Sought: a crystal among 9 crystals of space group R-3m that contain palladium with a maximum atomic spin moment of 1.86 μB, to within 0.10 μB. Calculations use PBE in Quantum ESPRESSO, one candidate after another.

Each candidate's density of states near the Fermi level is known from earlier calculations and appears in the following table.

```json
[
  {"candidate": "Co4PdPt", "DOS within 0.2 eV of the Fermi level (states/eV per atom)": 1.052},
  {"candidate": "MnPd", "DOS within 0.2 eV of the Fermi level (states/eV per atom)": 0.715},
  {"candidate": "Ni2PdPt", "DOS within 0.2 eV of the Fermi level (states/eV per atom)": 1.559},
  {"candidate": "Ni4PdPt", "DOS within 0.2 eV of the Fermi level (states/eV per atom)": 1.683},
  {"candidate": "CrPd3", "DOS within 0.2 eV of the Fermi level (states/eV per atom)": 1.212},
  {"candidate": "Ni3Pd2", "DOS within 0.2 eV of the Fermi level (states/eV per atom)": 1.681},
  {"candidate": "Mn4PdPt", "DOS within 0.2 eV of the Fermi level (states/eV per atom)": 0.829},
  {"candidate": "Fe4Pd", "DOS within 0.2 eV of the Fermi level (states/eV per atom)": 0.887},
  {"candidate": "Co3Pd", "DOS within 0.2 eV of the Fermi level (states/eV per atom)": 1.136}
]
```

Within crystals of space group R-3m that contain palladium, density of states near the Fermi level and maximum atomic spin moment mostly move in opposite directions in earlier results, with a higher density of states near the Fermi level giving a smaller maximum atomic spin moment. This guides which candidate comes next.

The search starts with Ni2PdPt, which gives 0.85 μB.

Too low, so the search moves to a lower density of states near the Fermi level. CrPd3, at 1.212 states/eV per atom, gives 1.06 μB.

The result is too low. Next is Co4PdPt, whose density of states near the Fermi level is lower at 1.052 states/eV per atom, and it gives 1.97 μB.

The last two results, joined by a straight line, suggest a density of states near the Fermi level of about 1.071 states/eV per atom. Among the remaining crystals, Co3Pd at 1.136 states/eV per atom is closest. It gives 1.88 μB.

This crystal meets the target within the tolerance, which ends the search.